This search asks which of 10 crystals of space group P3m1 reaches an effective hole mass of 0.23 mₑ, within 0.01 mₑ. The effective hole mass is computed for a single candidate at each step, with PBEsol in VASP 6.6.1. From earlier calculations we already know the band gap of each candidate:

```
candidate    band gap (eV)
Zn3HgSe2S2           0.674
Mg2Zn3BeTe6          1.492
CaZn2Cd3S6           1.378
Zn4Te3Se             0.609
Cd8TeSe4S3           0.639
Mg3Cd3Te5Se          0.706
Al3GaSb4             0.420
MgCd3Te2Se2          0.479
Be3Cd3Se5S           1.053
GaIn2P3              0.534
```

For crystals of space group P3m1, earlier results suggest a simple guide: a larger band gap usually comes with a larger effective hole mass. The search begins with Mg3Cd3Te5Se, which gives 0.29 mₑ. That is too high, so the next candidate should have a smaller band gap: GaIn2P3, with 0.534 eV. It gives 0.14 mₑ. The last two results, joined by a straight line, call for a band gap of about 0.637 eV. We take Cd8TeSe4S3, the nearest remaining match at 0.639 eV, and get 0.21 mₑ. From a straight line through the last two points, the target should sit at a band gap of about 0.669 eV. Zn3HgSe2S2, at 0.674 eV, is the closest one left and gives 0.23 mₑ. That lies close enough to 0.23 mₑ, so this is the crystal the search was meant to find.